The task is to find which of 13 crystals that contain zinc has a volume per atom of 28.87 Å³, within 0.60 Å³. The volume per atom is calculated for one candidate at a time with r2SCAN in the unnamed code. Already known for every candidate is the mean atomic mass, listed here:

```
candidate   structure  mean atomic mass (u)
ZnHgTeS         P-4m2                 106.4
Zn5Hg2Te6S        R3m                 109.0
ZnCu2GeSe4        I-4                  72.6
MgZnO2             Cm                  30.4
Zn2Cd3O5         R-3m                  54.8
ZnPbSeS        P4/mmm                  95.9
ZnMoN2       P6_3/mmc                  47.3
Zn2SnO4          Imma                  44.8
MgZnF4         I4_1md                  27.6
CaZn5          P6/mmm                  61.2
ZnAlGaSe4         I-4                  68.3
ZnGaAu          P-62m                 110.7
Sc2ZnPbO6       P-6m2                  45.8
```

Earlier results for crystals that contain zinc show that those with a higher mean atomic mass mostly have a larger volume per atom. The search uses this to choose the next candidate.

1. The first run, for ZnMoN2, yields a volume per atom of 9.77 Å³.
2. The result lies below the target. Next is Zn5Hg2Te6S, whose mean atomic mass of 109.0 u is higher, and the calculation gives 29.11 Å³.

With this value inside the tolerance, the crystal is the one sought, and the workflow finishes after two runs.